This search seeks the biaxial strain in the (001) plane at which the mean nearest-neighbour distance of YNiC2 (Amm2) equals 1.8085 Å within 0.0009 Å, computed with r2SCAN in VASP 6.6.1. The accessible settings are restricted to -3, -2, -1 and 0 %.

The run at 0 % returns 1.8254 Å. Because stretching a crystal usually moves its atoms apart, a value that is too high points to −2 %. It gives 1.8165 Å.

From a straight line through the last two points, the target lies near −3.8 %. The run at −3 %, closest to it, yields 1.8079 Å. This is within tolerance of the target, and no further runs are needed.

Runs are summarized below in the sequence in which they were carried out.

```
strain (%)  mean nearest-neighbour distance (Å)
0                                        1.8254
−2                                       1.8165
−3                                       1.8079
```